The question here is simple: which share of In replaced by Al gives GaIn3O6 (R3) a lattice parameter a of 5.2713 Å, to within 0.0300 Å? We answer it step by step with SevenNet-l3i5 calculations in SevenNet. We are limited to a fixed set of settings here, namely 0, 33.3, 66.7 and 100 %, so no other values can be chosen.

Our first calculation is at 0 %. The result is 5.4516 Å. Our first run sat at one end of the range of settings, and the value it gave was too high. The only way forward is towards the other end, so we try 66.7 % next and obtain 5.0683 Å. The last two runs define a straight line, which crosses the target near 31 %. The closest setting on offer is 33.3 %. It gives 5.2886 Å. The result is close enough to the target value of 5.2713 Å, so no further runs are needed.